Among 8 crystals of space group R3, one with a band gap of 2.8 eV, within 0.1 eV, was searched for by calculating candidates one by one with WC in GPAW. Each structure had been relaxed with r2SCAN before the present calculations. Known values of the mean atomic mass for all candidates are given in the following table.

```json
[
  {"candidate": "Al3In3WO12", "mean atomic mass (u)": 42},
  {"candidate": "CuAuSn2", "mean atomic mass (u)": 124},
  {"candidate": "ScAl2GaSe6", "mean atomic mass (u)": 64},
  {"candidate": "ScAl2GaS6", "mean atomic mass (u)": 36},
  {"candidate": "Ta2VMoO6", "mean atomic mass (u)": 60},
  {"candidate": "Ru4Si3Ge", "mean atomic mass (u)": 70},
  {"candidate": "ScAl2GaO6", "mean atomic mass (u)": 26},
  {"candidate": "Cu3AuPd2Sn6", "mean atomic mass (u)": 109}
]
```

Guided by earlier results for crystals of space group R3, candidates were chosen on the basis that a higher mean atomic mass mostly goes with a smaller band gap among them.

Starting with CuAuSn2, we obtain a band gap of 0.0 eV. Next, ScAl2GaSe6 was chosen for its lower mean atomic mass of 64 u, since the previous value was too low. It yields 0.7 eV. With the value below the target, we turned to ScAl2GaO6, whose mean atomic mass is lower at 26 u, giving 4.6 eV. From the last two results, a straight line meets the target at a mean atomic mass of roughly 44 u. Among those left, Al3In3WO12 is nearest with 42 u, and its result is 2.8 eV. No other candidates were needed, because this crystal meets the target of 2.8 eV within the tolerance.